A maximum zone-centre phonon frequency without LO shift of 449 cm⁻¹, within 9 cm⁻¹, is sought among 10 crystals of space group Cm, calculating the candidates one by one with optB88-vdW in CP2K.

The candidates and their known mean atomic mass are these:

| candidate | mean atomic mass (u) |
|---|---|
| HfWSe4 | 113 |
| Al3AsSeS2 | 43 |
| Ge2Bi2Te5 | 133 |
| W3Te5S | 136 |
| Au3AsSeS2 | 116 |
| Hf4TeSe7 | 116 |
| Si7Ge4Sn3 | 60 |
| W3Te5Se | 141 |
| ReMoTe4 | 132 |
| Mo4TeSe7 | 89 |

In crystals of space group Cm, as earlier results show, the maximum zone-centre phonon frequency without LO shift mostly falls as the mean atomic mass rises, being lower where the mean atomic mass is higher, and the choice follows this.

1. The calculation for Hf4TeSe7, taken first, yields 213 cm⁻¹.
2. This result is too low, so a crystal with a lower mean atomic mass is taken next: Al3AsSeS2, with a mean atomic mass of 43 u. It gives 447 cm⁻¹.

The result meets the target of 449 cm⁻¹ within the tolerance, so this is the crystal sought.